On the biaxial strain in its plane needed for a given band gap in WMoS4 (single layer)

For WMoS4 (single layer), the aim is a band gap of 1.915 eV, within 0.010 eV, and the biaxial strain in its plane needed for it is sought through calculations with r2SCAN in GPAW. Structural relaxation preceded these calculations and was done with PBE. Runs could be performed at -1.5, -0.75, 0, +0.75 and +1.5 % and at no other settings.

Starting at 0 %, the value obtained is 1.803 eV. With the result too low and no direction yet known, a second run is made at -0.75 %, giving 1.897 eV.

Going further in the same direction, a run at -1.5 % gives 1.946 eV. The search therefore ends without a match. Its closest result is 1.897 eV, obtained with -0.75 %. The target of 1.915 eV lies between the results for -1.5 % and -0.75 %, and a straight line through them would reach it at roughly -1.03 %.

Below, each of the runs described in this section is listed in the order in which it was made.

| strain (%) | band gap (eV) |
|---|---|
| 0 | 1.803 |
| -0.75 | 1.897 |
| -1.5 | 1.946 |